Tuning the film height of NbBiSe2S2 (single layer) by biaxial strain in its plane

This protocol describes a search for the biaxial strain in its plane at which the film height of NbBiSe2S2 (single layer) equals 3.111 Å within 0.009 Å. All runs use PBEsol in VASP. Each run must use one of the settings 0, +1.5, +3 and +4.5 %. Other settings are not available.

We start at 0 % and obtain 3.137 Å. Because the opening run was made at an extreme setting and already gave a value that is too high, the search can only move in one direction. We continue with +1.5 %, which yields 3.094 Å. The target of 3.111 Å is enclosed by the results for 0 % and +1.5 %, two neighbouring settings, but the tolerance is met by neither. The nearer result belongs to +1.5 % and is 3.094 Å. If one joins the two results by a straight line, it crosses the target at about +0.9 %.